**Which of the crystals of space group Fm-3m that contain bromine has the wanted band gap**

Which crystal, of 12 crystals of space group Fm-3m that contain bromine, reaches a band gap of 4.0 eV, within 0.2 eV? Candidates are calculated singly with PBEsol in Quantum ESPRESSO.

Each candidate's mean nearest-neighbour distance is already known from earlier calculations, as listed below.

| candidate | mean nearest-neighbour distance (Å) |
|---|---|
| Cs3YBr6 | 3.12 |
| K2TeBrF6 | 2.42 |
| Na2TaBr6 | 2.77 |
| Na2TeBr6 | 2.92 |
| Cs2NaLaBr6 | 3.10 |
| Rb2SbBr6 | 2.92 |
| Cu6Br3N | 2.19 |
| Cs2NaYBr6 | 3.01 |
| Cs2SeBrF6 | 2.31 |
| Cs2GePbBr6 | 3.01 |
| Cs2InAgBr6 | 2.93 |
| KBa2BrO6 | 2.10 |

Earlier results for crystals of space group Fm-3m that contain bromine show that those with a larger mean nearest-neighbour distance mostly have a larger band gap. This guides the choice of candidate.

1. Na2TaBr6 comes first. Its band gap is 0.0 eV.
2. Too low. Next comes Cs3YBr6, with a larger mean nearest-neighbour distance of 3.12 Å. Result: 4.1 eV.

This crystal meets the target of 4.0 eV, and the search ends after two runs.